The task is to find the biaxial strain in its plane at which GeSe (single layer) has a band gap of 1.021 eV, within 0.010 eV. Calculations with PBEsol in VASP provide the answer. For this task, you pick your runs from 0, +0.75, +1.5 and +3 % and from nothing else.

Run one uses 0 % and returns 0.870 eV. Since the first run sits at an end of the available range and falls short of the target, the search continues on the one side that is left. The next run uses +1.5 % and gives 1.015 eV. That meets the target within the tolerance. The search ends here, after two runs.